The question here is at which pressure the volume per atom of NaBr (rock salt) reaches 21.911 Å³, to within 0.200 Å³. We answer it with r2SCAN calculations in VASP 6.6.1. Runs were not possible at arbitrary settings. We could use 0, 1.5, 3 and 6 GPa and no others.

At 0 GPa, the starting point, the calculation yields 26.091 Å³. The result so far is too high. Since pressure lowers the volume per atom, the next setting should lie on the side that corrects this, so we ran 3 GPa, which gave 23.501 Å³. From a linear estimate based on the last two runs, about 4.8 GPa should reach the target. The closest setting available is 6 GPa, giving 21.912 Å³. The value is within the tolerance, which completes the search after three runs.